We seek the share of Sb replaced by As at which GaAlSb2 (P-4m2) has a mean nearest-neighbour distance of 2.657 Å, to within 0.010 Å, and we use PBEsol in VASP 6.6.1 to find it. Our calculations admit no settings other than 0, 25, 50, 75 and 100 %.

We begin at 100 % and obtain 2.456 Å. With the first run at the outermost setting and its value too low, all remaining settings lie on a single side. The calculation therefore continues with 75 %, which yields 2.480 Å. The previous step moves toward the target but stops short of it. A run further on, at 50 %, returns 2.513 Å. Still short of the target after a step in the right direction, we go on to 25 % and obtain 2.544 Å. The direction is correct, yet the step falls short. The next run, at 0 %, lies further on and yields 2.656 Å. This meets the target 2.657 Å within the tolerance and ends the search after five runs.

For reference, the next table gathers all of these runs in the sequence in which they were performed.

| share replaced (%) | mean nearest-neighbour distance (Å) |
|---|---|
| 100 | 2.456 |
| 75 | 2.480 |
| 50 | 2.513 |
| 25 | 2.544 |
| 0 | 2.656 |